Task: find the biaxial strain in the (001) plane at which the density of CaSn3 (Cu3Au type) reaches 6.44 g/cm³, within 0.01 g/cm³. Each trial is a PET-OMAD-S calculation in UPET. Runs can only be set up at the following settings: -0.75, 0, +0.75 and +1.5 %.

At 0 %, the first run gives 6.40 g/cm³.

So far the result is too low, and it is known that stretching a crystal usually lowers its density. The search therefore continues with -0.75 % and obtains 6.44 g/cm³. With this, the result is within the tolerance and we stop after two runs.